Among 10 single layers, I searched for one whose ionisation energy equals 6.2 eV to within 0.1 eV, using LAK calculations in VASP, one candidate at a time. I took the geometries from a prior relaxation with PBEsol.

The table below gives the band gap of every candidate, taken from earlier calculations.

| candidate | band gap (eV) |
|---|---|
| Sb2Te3 | 0.9 |
| BiSbI6 | 2.7 |
| ZrTiSn2Se8 | 0.8 |
| Pb4SO3 | 1.8 |
| BiSbBr6 | 3.0 |
| WSe2 | 1.9 |
| CuTe2Br | 1.2 |
| W3MoS8 | 2.0 |
| MoTe2 | 1.4 |
| BiSbCl6 | 3.4 |

I picked the next candidate using a trend seen in earlier results for single layers, where those with a larger band gap mostly also have a higher ionisation energy.

For the first candidate, MoTe2, the calculation gives 4.8 eV.

The value is below the target. Moving to a larger band gap, I calculated BiSbI6, whose band gap is 2.7 eV, and found 6.3 eV.

The search therefore ends here, with this crystal as the one sought.